Al (fcc): choice of shear strain between [001] and [110] for a target mean nearest-neighbour distance

This entry looks for the shear strain between [001] and [110] at which Al (fcc) has a mean nearest-neighbour distance of 2.846 Å, within 0.002 Å. The runs use EAM in LAMMPS. No setting other than 0, +1.12, +2.25 and +3.38 % is open for a run.

The first calculation is done at 0 %. It gives 2.864 Å. The search began at the end of the range. That first value was too high. So the remaining settings all lie on one side. Next comes +1.12 %, which gives 2.853 Å.

A straight line through the last two runs reaches the target at about +1.8 %. The nearest available setting is +2.25 %. It gives 2.841 Å. The results for +1.12 % and +2.25 % lie on either side of 2.846 Å. These two settings are neighbours, so nothing lies between them. Neither is close enough. +2.25 % comes closest, with 2.841 Å. Interpolating in a straight line gives about +1.8 %.